**What biaxial strain in the (0001) plane brings Ti2AlC (P6_3/mmc) to the wanted c-axis phonon-limited resistivity at 300 K**

The task is to find the biaxial strain in the (0001) plane at which Ti2AlC (P6_3/mmc) has a c-axis phonon-limited resistivity at 300 K of 35.11 μΩ cm, to within 0.20 μΩ cm. The c-axis phonon-limited resistivity at 300 K is calculated with PBEsol in the unnamed plane-wave code. Only the settings -1.5, 0, +1.5 and +3 % are available for the runs, so the answer has to be one of these.

We start at -1.5 %. The result is 33.12 μΩ cm. Next comes 0 %, which gives 33.42 μΩ cm. It is chosen because the first run, made at the extreme setting, gave a value that was too low, so only settings on the opposite side are left to try. The last step went the right way but not far enough, so the next run is at +1.5 %, further on. It gives 35.08 μΩ cm. No more runs are needed, since this result is within the tolerance of the target.

Every calculation mentioned above appears in the table below, listed in the order it was run.

```
strain (%)  c-axis phonon-limited resistivity at 300 K (μΩ cm)
-1.5                                                     33.12
0                                                        33.42
1.5                                                      35.08
```